Using VASP 6.6.1 with optB86b-vdW, several runs were made to find the pressure at which NiPdSiGe (Pmm2) has a mean nearest-neighbour distance of 2.3775 Å, allowing a difference of 0.0007 Å. No settings other than 0, 1.5, 3 and 4.5 GPa can be used in the calculations.

The value at 0 GPa, the first setting tried, is 2.3832 Å. At this stage the value is too high. Since pressure usually brings the atoms closer together, the search moved to 3 GPa, and the calculation there gave 2.3739 Å. The last two results suggest, using a straight line, that the target lies at about 1.8 GPa. The run at 1.5 GPa, the nearest available setting, gives 2.3779 Å. This is within the tolerance of the target, so the search ends here.